Using HSE03 in VASP, we go through 11 films with (100) faces one at a time, looking for an electron affinity of 3.873 eV within 0.100 eV. For the structures, we relied on a prior relaxation with PBEsol. Earlier calculations give us the band gap of every candidate, listed below.

```
candidate        crystal structure                               film  band gap (eV)
HfTiO4(100)                  I-4m2                              5.8 Å          3.837
Hg3Te2Se(100)                I-4m2                              4.5 Å          1.559
La2Si3N4O3(100)            P-42_1m                              7.8 Å          2.514
MgGeN2(100)                 Pna2_1                             11.0 Å          2.317
Si3SnCl(100)                     –  13 Å, H-capped, Cl at the surface          1.206
Zn3CdHgSe5(100)               Imm2                              6.2 Å          1.947
MgHg2SeS2(100)               I-4m2                              8.4 Å          1.720
GaIn2As3(100)                I-4m2                              8.4 Å          1.385
LaCuSeO(100)                P4/nmm                              8.0 Å          2.273
Si3SnH(100)                      –   13 Å, H-capped, H at the surface          1.303
Si3SnF(100)                      –   13 Å, H-capped, F at the surface          1.169
```

For films with (100) faces, earlier results suggest a simple rule: a larger band gap mostly means a smaller electron affinity. We follow it here.

The first candidate is LaCuSeO(100), and its electron affinity comes out as 1.861 eV.

That is too low, so next we take a crystal with a smaller band gap: Si3SnF(100), whose band gap is 1.169 eV. It gives 5.867 eV.

The last two results, joined by a straight line, suggest a band gap of about 1.719 eV. Nearest among the rest is MgHg2SeS2(100) with 1.720 eV, and it comes out at 4.348 eV.

Drawing a straight line through the two latest results, we expect the target near a band gap of 1.892 eV. We take Zn3CdHgSe5(100) (1.947 eV) and get 3.796 eV.

This crystal meets the target, and we stop after four runs.